I look among 15 crystals that contain barium for one with a maximum zone-centre phonon frequency without LO shift of 142.29 cm⁻¹, to within 30.00 cm⁻¹. Each candidate is calculated in turn with MACE-MPA-0 in MACE 0.3.16. The mean atomic mass of each candidate, known before the search:

```json
[
  {"candidate": "Ba2LaAu3O7", "structure": "Pmmm", "mean atomic mass (u)": 85.9},
  {"candidate": "Ba3CaRu2S9", "structure": "P-3m1", "mean atomic mass (u)": 62.8},
  {"candidate": "BaHfTi2O6", "structure": "P4/mmm", "mean atomic mass (u)": 50.8},
  {"candidate": "BaSiO3", "structure": "cubic perovskite", "mean atomic mass (u)": 42.7},
  {"candidate": "CsBa2AsCl2", "structure": "P-6m2", "mean atomic mass (u)": 92.2},
  {"candidate": "Ba3Sc2O6", "structure": "I4/mmm", "mean atomic mass (u)": 54.4},
  {"candidate": "Ba3Ti2SnO9", "structure": "Pmm2", "mean atomic mass (u)": 51.4},
  {"candidate": "BaZrS3", "structure": "P3m1", "mean atomic mass (u)": 64.9},
  {"candidate": "BaCd3Te4", "structure": "Pm-3m", "mean atomic mass (u)": 123.1},
  {"candidate": "KBaZrNbO6", "structure": "F-43m", "mean atomic mass (u)": 45.7},
  {"candidate": "BaLiBi", "structure": "P-6m2", "mean atomic mass (u)": 117.8},
  {"candidate": "BaAl2SnO6", "structure": "I-42m", "mean atomic mass (u)": 40.6},
  {"candidate": "BaCaHf2O6", "structure": "Fm-3m", "mean atomic mass (u)": 63.0},
  {"candidate": "Ba2NbFeO6", "structure": "P4/mmm", "mean atomic mass (u)": 51.9},
  {"candidate": "BaHfTiSnO6", "structure": "F-43m", "mean atomic mass (u)": 57.8}
]
```

For crystals that contain barium, earlier results suggest that the maximum zone-centre phonon frequency without LO shift is mostly lower where the mean atomic mass is higher. I pick candidates on that basis.

I start with Ba2NbFeO6: 636.97 cm⁻¹. Since the value is too high, I pick BaLiBi, whose mean atomic mass is higher at 117.8 u. Result: 288.13 cm⁻¹. Too high, so next a crystal with a higher mean atomic mass: BaCd3Te4, at 123.1 u. It gives 158.40 cm⁻¹. This is the crystal sought. Search finished after three runs.